Finding the right biaxial strain in the (110) plane for a chosen maximum zone-centre phonon frequency without LO shift in AlP (zinc blende)

Calculations with PBEsol, run in VASP 6.6.1, are used here to find the biaxial strain in the (110) plane that brings the maximum zone-centre phonon frequency without LO shift of AlP (zinc blende) to 428.59 cm⁻¹ within 0.70 cm⁻¹. Not every setting is open to calculation. Runs can be carried out at -1, -0.5, 0, +0.5 and +1 % only.

A first calculation is made at 0 %. It returns 434.01 cm⁻¹. The value is above the target. With a single point the direction is unclear, so the next run is at -0.5 %, giving 438.52 cm⁻¹. Drawing a straight line through the last two results points to roughly +0.60 %. The closest setting on offer, +0.5 %, yields 431.19 cm⁻¹. The last two points, joined by a straight line, suggest about +0.85 %. Taking the nearest setting, +1 %, the result is 428.38 cm⁻¹. Close enough: the search is complete.